For GaN (zinc blende), we look for the share of N replaced by As that brings the volume per atom to 14.2 Å³, within 0.6 Å³. The runs are done with r2SCAN in VASP 6.6.1. Runs can only be done at 0, 25, 50, 75 and 100 %. Nothing in between is available.

The first run, at 50 %, gives 16.5 Å³. This is too high, and a single run does not show which way to go. A second run at 25 % gives 13.9 Å³. This lies within the tolerance, and the search ends. Interpolation puts the setting for exactly 14.2 Å³ at roughly 27.9 %.